This search goes through 12 gallium-doped crystals that contain silicon to find one with a change in volume per atom of 0.93 % within 0.07 %. The calculations use SevenNet-0 in SevenNet 0.13.0, one crystal at a time. The table below gives the distance to the site's neighbours of the candidates, as obtained in earlier calculations.

```
candidate  crystal structure                                                               defect  mean distance to neighbours (Å)
Si14GeC                 P3m1                                           Ga-doped, cell of 64 atoms                            2.404
WSiC2                   P3m1                                           Ga-doped, cell of 32 atoms                            1.995
Na2CdSiO4             C222_1                                           Ga-doped, cell of 32 atoms                            1.866
SiGe5N8                   Pm                                           Ga-doped, cell of 28 atoms                            1.910
Ti2SiGe                 Pmmm  Ga-doped, −1.2% biaxial strain in the (100) plane, cell of 32 atoms                            2.812
Si6GeSn                P-42m                                           Ga-doped, cell of 32 atoms                            2.431
Si5Ge3                  P3m1                                           Ga-doped, cell of 32 atoms                            2.428
RuSi               CsCl type                                           Ga-doped, cell of 32 atoms                            2.607
Si2GeO6                   C2                                           Ga-doped, cell of 36 atoms                            1.835
HfCoNiSi2              I-4m2                                           Ga-doped, cell of 25 atoms                            2.423
HfNi2Si2              I4/mmm                                           Ga-doped, cell of 25 atoms                            2.353
ZrSiO4                 F-43m                                           Ga-doped, cell of 24 atoms                            1.827
```

Earlier results for gallium-doped crystals that contain silicon show that those with a larger distance to the site's neighbours mostly have a smaller change in volume per atom. This guides the choice of the next candidate. For Ga-doped Na2CdSiO4, the first crystal calculated, the result is 1.96 %. To bring the value down, we go to a larger distance to the site's neighbours. The candidate Ga-doped WSiC2, at 1.995 Å, gives 1.41 %. This is too high, so a crystal with a larger distance to the site's neighbours is next: Ga-doped HfNi2Si2, whose distance to the site's neighbours is 2.353 Å. It gives 0.89 %. It matches the target of 0.93 % within the tolerance, and the search stops after three runs.